Which of 10 crystals that contain thallium has an elastic constant C11 of 75 GPa, within 6 GPa? We calculate the elastic constant C11 with MACE-MPA-0 in MACE 0.3.16, one candidate at a time. The following table collects the mean nearest-neighbour distance of the candidates, as earlier calculations give it.

| candidate | structure | mean nearest-neighbour distance (Å) |
|---|---|---|
| LuTlSeS | R3m | 2.87 |
| TlCuS2 | P-4m2 | 2.40 |
| YTlGe2N4 | I-4 | 2.04 |
| GaTlCu2S4 | I-42m | 2.36 |
| AlGaTlP3 | P3m1 | 2.41 |
| Ba2TlRuO6 | Fm-3m | 2.22 |
| InTlBi2 | P4/mmm | 3.32 |
| AlIn2TlSb4 | P-4m2 | 2.81 |
| KTlI2 | P4/mmm | 3.74 |
| Ti12TlCd2Sn | P-6m2 | 2.90 |

Earlier results for crystals that contain thallium guide the search. In these crystals, the elastic constant C11 is mostly lower when the mean nearest-neighbour distance is larger.

We begin with GaTlCu2S4 and obtain 84 GPa. Too high, so we pick a crystal with a larger mean nearest-neighbour distance, namely AlGaTlP3 at 2.41 Å. It yields 122 GPa. Against the rule of thumb, AlGaTlP3 takes us further from the target. The mean nearest-neighbour distance does not decide the outcome alone. Since the value is too high, we choose AlIn2TlSb4, with a larger mean nearest-neighbour distance of 2.81 Å. The calculation gives 70 GPa. This crystal is therefore the one the search looks for.